# A target electron affinity among films that contain oxygen

The aim was to find, among 12 films that contain oxygen, one whose electron affinity is 5.2 eV to within 0.1 eV, calculating candidates one after another with r2SCAN in VASP. The geometries used here come from earlier relaxations with PBEsol. The table below lists the band gap of each candidate, as known from earlier calculations.

| candidate | crystal structure | film | band gap (eV) |
|---|---|---|---|
| Ca2SnO4(100) | Pbam | 8.6 Å | 2.118 |
| Rh2O3(0001) | R-3c | 6.9 Å | 0.544 |
| TiSnO4(010) | Cmmm | 13.3 Å | 2.325 |
| Hf5Se2O8(100) | – | 12 Å, Se at the surface | 0.623 |
| PtGeO3(010) | Cc | 17.6 Å | 0.662 |
| CdO(11-20) | wurtzite | 9.1 Å | 0.876 |
| TiVO4(100) | Cmmm | 12.9 Å | 0.218 |
| TaAgO3(11-20) | R-3c | 5.5 Å | 2.589 |
| La2ScAlO6(11-20) | R-3 | 8.3 Å | 4.066 |
| SiO2(100) | P4_12_12 | 10.1 Å | 3.085 |
| SiGeN2O(010) | Cm | 6.0 Å | 2.397 |
| CaO(001) | rock salt | 7.2 Å | 3.342 |

Among films that contain oxygen, a larger band gap has mostly gone with a smaller electron affinity in earlier results, and this guides which candidate to try.

A first calculation for La2ScAlO6(11-20) yields an electron affinity of 2.0 eV. This is too low, so we turned to a crystal with a smaller band gap: CdO(11-20), whose band gap is 0.876 eV, gives 5.2 eV. The result falls within the tolerance, so this is the crystal the search was looking for.